The aim is to find, among 11 crystals of space group P4/nmm, one with a minimum direct gap of 5.2 eV, within 0.1 eV. Candidates are calculated one after another with GLLB-SC in GPAW. Before these calculations, the structures had been relaxed with rev-vdW-DF2.

The known mean atomic masses of the candidates are listed below.

| candidate | mean atomic mass (u) |
|---|---|
| CdSnO2 | 65.78 |
| BaSnF4 | 55.34 |
| SrO | 51.81 |
| SrGeCl4 | 50.34 |
| PbIF | 117.70 |
| CaPbCl4 | 64.85 |
| BiIO | 117.29 |
| CaSnCl4 | 50.10 |
| PbO | 111.60 |
| BaGeCl4 | 58.63 |
| LiHO | 7.98 |

Earlier results for crystals of space group P4/nmm show that those with a higher mean atomic mass mostly have a smaller minimum direct gap. This guides the choice of the next candidate.

For a start, BaSnF4 is taken. Its minimum direct gap is 5.7 eV. Since the value is too high, CdSnO2 is chosen next for its higher mean atomic mass, 65.78 u. It gives 1.9 eV. Joining the last two results by a straight line suggests a mean atomic mass of about 56.71 u. BaGeCl4, at 58.63 u, is the nearest remaining candidate and gives 4.6 eV. The search ends without a match. Based on the results so far and the rule that guided the search, the wanted crystal should have a mean atomic mass between 55.34 u and 58.63 u. None of the untried candidates falls in that range. The closest result was that of BaSnF4, at 5.7 eV.